### Finding the strain along [1-100] under uniaxial stress that gives MgZnCdO3 (P3m1) its target volume per atom

At which strain along [1-100] under uniaxial stress does the volume per atom of MgZnCdO3 (P3m1) hit 11.104 Å³, within 0.006 Å³? We find out by running PBE calculations in the unnamed code. The settings available for runs are -1.5, -0.75, 0, +0.75 and +1.5 %, and only those.

Our first run is at 0 %. It comes out at 11.073 Å³. So far the result is too low. We know that stretching a crystal usually gives it more volume, so that points to +0.75 % as the next setting. It gives 11.104 Å³. That result is within the tolerance, which wraps up the search after two runs.